### Which of the crystals that contain oxygen had the extinction coefficient at 589 nm we wanted

We had 12 crystals that contain oxygen and wanted one with an extinction coefficient at 589 nm of 2.39, give or take 0.07. Each candidate took its own PBEsol calculation in VASP 6.6.1, one after the other.

Here is the band gap for each candidate, as known from earlier calculations.

```
candidate         structure  band gap (eV)
HfGeO3     cubic perovskite            1.5
Co2CuPdO4              P2/m            0.0
SrSnO3                 Imma            1.9
Mg5CdO6               P-6m2            1.7
HfPbO3     cubic perovskite            2.4
ZrMo2O8                C2/m            2.8
Ca6SiSnO2            P4/mmm            0.0
AgNbO3                 P4mm            1.4
SiSn6O8               F-43m            1.3
Zn2GeO4               I-42d            1.9
Mg4ZnSnO6             P-3m1            0.6
LuYO3                  Pnma            4.2
```

The choice was guided by earlier results for crystals that contain oxygen, where those with a larger band gap mostly had a lower extinction coefficient at 589 nm. Our first calculation was for ZrMo2O8 and gave an extinction coefficient at 589 nm of 0.00. The value was too low. Next came Co2CuPdO4, a crystal with a smaller band gap (0.0 eV), and it gave 2.39. That matched 2.39, which made this the crystal we had been after.